## Finding the shear strain between [010] and [100] that gives CoNiCu (Imm2) a chosen mean nearest-neighbour distance

The question is which shear strain between [010] and [100] brings the mean nearest-neighbour distance of CoNiCu (Imm2) to 2.4803 Å, within 0.0010 Å. Calculations with EAM in LAMMPS answer it. The available settings are 0, +1.2, +2.4 and +3.6 %. No others can be run.

At 0 %, the first result is 2.5061 Å. The first setting lay at the edge of the range. The resulting value was too high. The search could only continue in one direction. It continued with +1.2 %. The value there is 2.4993 Å. A straight line through the last two runs reaches the target near +4.6 %. The nearest available setting is +3.6 %. It gives 2.4798 Å. This meets the target of 2.4803 Å within the tolerance. The search stops after three runs.